I looked for one of 8 films that contain gallium with an ionisation energy of 5.27 eV within 0.03 eV, calculating the candidates one by one with HSEsol in the unnamed plane-wave code. These calculations start from structures relaxed earlier with PBE.

The candidates' band gaps, from calculations done earlier, are set out in this table:

| candidate | crystal structure | film | band gap (eV) |
|---|---|---|---|
| GaInAs2(11-20) | R3m | 10.6 Å | 1.27 |
| Li5Ga5Te8Se2(11-20) | – | 11 Å, Se at the surface | 1.43 |
| Li5Ga5Te8S2(11-20) | – | 11 Å, S at the surface | 1.48 |
| AlGa2In2As5(11-20) | R3m | 8.4 Å | 1.67 |
| GaIn2Sb2As(010) | Cm | 9.0 Å | 1.34 |
| LiGaTe2(11-20) | – | 11 Å, Te at the surface | 1.35 |
| Ga3SbAs2(11-20) | P3m1 | 4.2 Å | 1.87 |
| Al2Ga2InSb5(11-20) | R3m | 8.9 Å | 1.24 |

I chose candidates with one trend in mind: in earlier results for films that contain gallium, those with a larger band gap tend to have a higher ionisation energy.

For Li5Ga5Te8Se2(11-20), the first candidate, the ionisation energy came out as 5.77 eV.

Being above the target, this pointed towards a smaller band gap, so I took Al2Ga2InSb5(11-20) next, with a band gap of 1.24 eV, and got 5.09 eV.

Fitting a straight line to the last two results gives a band gap of 1.29 eV or so for the target. Among the rest, GaInAs2(11-20) is closest at 1.27 eV, and its value came to 5.29 eV.

This crystal fits the target, so no further candidates needed checking.